Screening crystals that contain silver for a target Drude plasma energy

Here we search for a Drude plasma energy of 8.0 eV, within 0.1 eV, among 12 crystals that contain silver. Candidates are calculated one at a time with PBEsol in VASP 6.6.1.

The following table shows the volume per atom for all candidates, known from earlier calculations.

| candidate | structure | volume per atom (Å³) |
|---|---|---|
| Ag3Pd | Cu3Au type | 16.0 |
| AlCoAg | I4mm | 13.4 |
| In2Cu3Ag | P3m1 | 16.2 |
| TiGaAgRu | I-4m2 | 14.7 |
| TiCuAg | P3m1 | 14.9 |
| AgAu3 | Cmmm | 16.9 |
| CuAgSn2 | Pmm2 | 20.8 |
| Ag3Au | Pmm2 | 16.7 |
| InCu4Ag | F-43m | 13.9 |
| LaAg | CsCl type | 26.4 |
| FeAg3 | Cu3Au type | 15.7 |
| Co2NiAg | Pmm2 | 12.0 |

Earlier results for crystals that contain silver show that those with a larger volume per atom mostly have a higher Drude plasma energy. We use this to guide the choice.

We start with InCu4Ag. Its Drude plasma energy is 7.0 eV. The value is too low, so we choose In2Cu3Ag, which has a larger volume per atom of 16.2 Å³. The calculation gives 8.0 eV. This is within the tolerance, so this crystal is the one we were looking for.